### Search over pressure for a chosen lattice parameter a of SiSn (I-4m2)

Goal: a lattice parameter a of 5.244 Å for SiSn (I-4m2), within 0.005 Å, by adjusting the pressure. All runs use PBEsol in the unnamed code. Calculations can be run at 0, 1.5, 3 and 6 GPa, but not at values in between or beyond these.

The first run, at 0 GPa, gives 5.303 Å. So far the result has been too high. Pressure usually shortens the lattice parameters, which is why I chose 1.5 GPa for the next run. The result was 5.272 Å. The straight line through the last two results crosses the target at about 2.9 GPa. At the nearest setting, 3 GPa, I get 5.244 Å. The value is within the tolerance, which completes the search in three runs.